### Tuning the change in volume per atom of ZrN (rock salt) by pressure

For ZrN (rock salt), the pressure is sought at which the change in volume per atom equals -1.539 % within a tolerance of 0.100 %. The change in volume per atom is calculated with TPSS using VASP. Calculations are available only at 2, 4, 6 and 8 GPa.

The first run, at 6 GPa, gives -2.202 %.
The value is too low, and one run alone does not indicate the direction of change. A second run at 8 GPa is therefore made, giving -2.881 %.
A linear estimate from the last two runs places the target at about 4.0 GPa. The run is made at 4 GPa, the nearest available setting, and gives -1.498 %.
This lies within the tolerance, and no further runs are required.